Using PBEsol in VASP, we look for the biaxial strain in the (0001) plane at which the density of KAlSiO4 (P6_3) comes to 2.545 g/cm³, with a tolerance of 0.009 g/cm³. For this question, the available settings are -2, -1, 0, +1 and +2 %, and we cannot compute any values in between.

At +2 %, our first run yields 2.502 g/cm³. So far the result is too low. We know that stretching a crystal usually lowers its density. This points to 0 %, which yields 2.588 g/cm³. From a linear estimate based on the last two runs, we expect the target near +1.0 %. We run at +1 %, the closest available setting, and obtain 2.545 g/cm³. This lies within the tolerance of the target, so the search ends after three runs.